Pressure needed for a chosen volume per atom in MgZn4O5 (I-4m2)

We look for the pressure at which MgZn4O5 (I-4m2) has a volume per atom of 11.30 Å³, within 0.03 Å³. The runs use PBEsol in VASP 6.6.1. We can only run the calculations at 0, 2.5, 5 and 7.5 GPa.

The first run, at 0 GPa, gives 11.84 Å³. So far the result is too high. We know that pressure lowers the volume per atom. This points to 5 GPa, which gives 11.46 Å³. From the last two runs, a straight line hits the target at roughly 7.1 GPa. At 7.5 GPa, the closest setting, the result is 11.29 Å³. This lies within the tolerance of the target. The search took three runs.